A target transverse speed of sound among crystals that contain caesium

Here the target is a transverse speed of sound of 2.0 km/s, within 0.1 km/s. There are 14 crystals that contain caesium to choose from. We work through them one at a time with PET-MAD-S 1.6 in UPET. The known values of mean atomic mass for the candidates are as follows.

| candidate | mean atomic mass (u) |
|---|---|
| CsK3Cl4 (Pm-3m) | 49 |
| CsKClF (P4/mmm) | 57 |
| CsRb3Au4 (Im-3m) | 147 |
| CsI (CsCl type) | 130 |
| Cs2PtCl5F (I4mm) | 73 |
| CsPbIF2 (Pmmm) | 101 |
| Cs2RbBiH6 (Fm-3m) | 57 |
| CsTlI2 (P-3m1) | 148 |
| CsKCl2 (Cmcm) | 61 |
| Cs2GeSnI6 (P4/mmm) | 122 |
| Cs4Hg2TeS3 (Pm) | 116 |
| CsRbF2 (P4/mmm) | 64 |
| Cs3RbCl4 (Im-3m) | 78 |
| CsTlCl2 (P-3m1) | 102 |

Earlier results for crystals that contain caesium show a pattern. Those with a higher mean atomic mass mostly have a lower transverse speed of sound. This guides our choice.

The first candidate is Cs3RbCl4. Its transverse speed of sound comes out at 1.8 km/s. The value falls short. We choose CsKClF next, since its mean atomic mass, 57 u, is lower. It gives 1.8 km/s. Too low. The next candidate should have a lower mean atomic mass. We take CsK3Cl4 (49 u), which gives 2.0 km/s. That matches 2.0 km/s. The search ends after three runs.